### Target minimum direct gap: candidates among crystals that contain calcium

Among 11 crystals that contain calcium, we look for a minimum direct gap of 4.315 eV within 0.100 eV, calculating one candidate after another with r2SCAN in the unnamed code.

Known values of the formation energy, from earlier calculations, are as follows:

```
candidate            formation energy (eV/atom)
CaHf2SnO6 (Amm2)                          -3.09
CaZnO2 (P3m1)                             -2.24
Ca2GeO4 (P2_1/c)                          -2.76
CaZrAl2O6 (P4/mmm)                        -3.22
Ca2Zn3Te3Se2 (R3m)                        -1.05
SrCaHf2O6 (Amm2)                          -3.56
BaCaZr2O6 (I-42m)                         -3.55
CaMg2ZnCd2Se6 (Cm)                        -1.19
Sr2CaHf3O9 (P4/mmm)                       -3.57
SrCaTi2O6 (Amm2)                          -3.42
CaSiAs2 (I-42d)                           -0.70
```

Candidates are chosen using a trend seen in earlier results for crystals that contain calcium. Those with a higher formation energy mostly show a smaller minimum direct gap. First, CaZrAl2O6: the result is 2.854 eV. The result falls short of the target. We move to a lower formation energy and take Sr2CaHf3O9 (-3.57 eV/atom), which yields 4.571 eV. A straight line through the last two results puts the target at a formation energy of about -3.52 eV/atom. Of the remaining candidates, BaCaZr2O6 comes nearest (-3.55 eV/atom), and it gives 4.269 eV. With this, the crystal that was looked for is found.